This entry seeks the pressure at which NaN3 (R-3m) has a minimum direct gap of 4.325 eV. A deviation of 0.020 eV is accepted. The runs use PBEsol in VASP. Only the settings 0, 2.5, 5, 7.5 and 10 GPa are available for runs.

The first run, at 0 GPa, gives 4.422 eV. The opening run used the extreme setting at one end. Its value lay above the target. The remaining candidates all lie on one side of it. Of these, 2.5 GPa comes next. It yields 4.328 eV. The tolerance is met. The search is complete after two runs.